### Which of the films with (001) faces reaches the wanted electron affinity

This section describes a search among 12 films with (001) faces for an electron affinity of 2.895 eV, within a tolerance of 0.100 eV. Each candidate was calculated in turn with PBEsol as implemented in GPAW 26.7.0.

From earlier calculations, the band gap of each candidate is known. We list these values here.

```
candidate,crystal structure,film,band gap (eV)
SrMgO2(001),Pnma,16.3 Å,2.9
Os3Se4S2(001),–,"9 Å, S at the surface",0.3
TeO2(001),P4_12_12,7.4 Å,3.3
Si2GeN4(001),P2_1/m,13.6 Å,3.2
ZnP2(001),P4_12_12,9.2 Å,1.4
BaMoS4(001),I4_1/a,12.2 Å,1.1
Na2S(001),Pnma,4.2 Å,1.7
GeO2(001),rutile,7.2 Å,0.5
Sr3Cd2O5(001),–,"13 Å, Cd at the surface",0.6
Si(001),diamond,"12.2 Å, H-capped",1.0
In2O3(001),C2/m,6.6 Å,0.9
InI(001),Cmcm,14.1 Å,1.5
```

In earlier results for films with (001) faces, the band gap and the electron affinity mostly move in opposite directions, so that a larger band gap goes with a smaller electron affinity. We use this to pick candidates. The first candidate is Si2GeN4(001), whose electron affinity comes out as 4.139 eV. This is above the target, so we turned to TeO2(001), whose band gap of 3.3 eV is larger. Its result is 2.898 eV. The value for TeO2(001), 2.898 eV, lies within the tolerance of the target, so the search stops here after two runs.